**Finding the biaxial strain in its plane that gives BiSb3Te6 (single layer) the wanted ionisation energy**

The question is at which biaxial strain in its plane the ionisation energy of BiSb3Te6 (single layer) reaches 5.096 eV, within 0.004 eV. I answered it with PBEsol+D3(BJ) calculations in VASP. The atomic positions and cells were relaxed with PBEsol first, and the calculations here were run on those structures. For reference, the setup only allows runs at 0, +0.5, +1 and +1.5 %.

Starting at +1.5 %, the result is 5.125 eV. That first value was too high, and because it came from the setting at the edge of the range, there's just one direction left to try. +0.5 % came next and gave 5.069 eV.

From the last two runs, a linear estimate gives about +0.98 %. The next run is at +1 %, the closest setting available, and it gives 5.099 eV. Good enough, as it's inside the tolerance, and the search ends there.